At what pressure is the mean nearest-neighbour distance of ZrCo6Si3Ge3 (P-6m2) equal to 2.360 Å, within 0.001 Å? We settle this with PBEsol calculations in Quantum ESPRESSO 7.5. Only the settings 0, 1.5, 3 and 6 GPa can actually be computed here.

A first run at 0 GPa comes out at 2.378 Å. We are too high at the moment. Recall that pressure usually brings the atoms closer together. Following that, we try 3 GPa next, which gives 2.369 Å. Drawing a straight line through the last two results, we expect the target at about 6.0 GPa. At 6 GPa, the nearest setting we can use, the result is 2.360 Å. That meets the target, so we stop after three runs.

Putting it all together, the runs appear below in the sequence they were carried out.

```
pressure (GPa),mean nearest-neighbour distance (Å)
0,2.378
3,2.369
6,2.360
```